Here I determine the biaxial strain in the (0001) plane at which CrMoN2 (P-3m1) reaches a volume per atom of 9.1 Å³, within 0.1 Å³, by calculation with PET-OMat-S in UPET. The settings available to me are -1.2, 0, +1.2 and +2.4 %, and nothing in between.

I start at 0 %, which gives 9.3 Å³.

With the value too high, I use the fact that stretching a crystal usually gives it more volume and pick -1.2 % next. This gives 9.1 Å³.

That is close enough to the target of 9.1 Å³, and I stop.